Calculations with PBE in VASP 6.6.1 were performed for one candidate at a time, in order to identify among 11 crystals of space group Imm2 that contain carbon one whose mean nearest-neighbour distance is 2.2348 Å, within 0.0100 Å. The mean atomic mass of each candidate is already known and is listed below.

```
candidate,mean atomic mass (u)
Si2Ge2SnC,55
HfTaMoC3,82
Si3Ge3Sn2C2,56
Li3SnC2,27
TaNbVC3,60
Ti3VCN,37
HfTa3NbC5,87
Li3PbC2,42
TiSi4C5,22
TaSi2C3,46
Li3GeC2,20
```

In the search, use was made of the tendency, seen in earlier results for crystals of space group Imm2 that contain carbon, of a higher mean atomic mass to go mostly with a larger mean nearest-neighbour distance. The search was begun with Li3GeC2, for which 1.8816 Å was obtained. A crystal with a higher mean atomic mass was needed after this low value, and HfTa3NbC5, at 87 u, was calculated, giving 2.2408 Å. The result matches the target of 2.2348 Å, and the search among the crystals was ended.